Selecting from crystals that contain nitrogen by effective hole mass

The task is to find a crystal with an effective hole mass of 0.450 mₑ, within 0.040 mₑ, among 9 crystals that contain nitrogen. The effective hole mass of each candidate is computed separately with LDA in GPAW 26.7.0. These calculations start from structures relaxed with r2SCAN. The table lists the band gap of every candidate, taken from earlier calculations.

```
candidate,band gap (eV)
GaAlN2 (Pca2_1),3.1
YAl2GaN4 (Pm),2.1
YScAl2N4 (Pmmm),0.6
YSc4InN6 (C2/m),0.7
Sc3Al2InN6 (C2),1.2
Ca2LiMg2B3N6 (Fmmm),1.9
Sc3Ga2InN6 (C2),1.5
LaSc4InN6 (C2/m),0.8
Si5GeN8 (Cc),4.3
```

Among crystals that contain nitrogen, a larger band gap mostly goes with a larger effective hole mass, according to earlier results. The search uses this rule.

For YAl2GaN4, the first candidate, the calculation gives 2.349 mₑ. This result is too high. A crystal with a smaller band gap is tried next. That is YScAl2N4, with a band gap of 0.6 eV. It gives 0.366 mₑ. The line through the two most recent results reaches the target near a band gap of 0.7 eV. We take YSc4InN6 (0.7 eV) and obtain 0.468 mₑ. Since this agrees with the target 0.450 mₑ, the crystal sought has been found.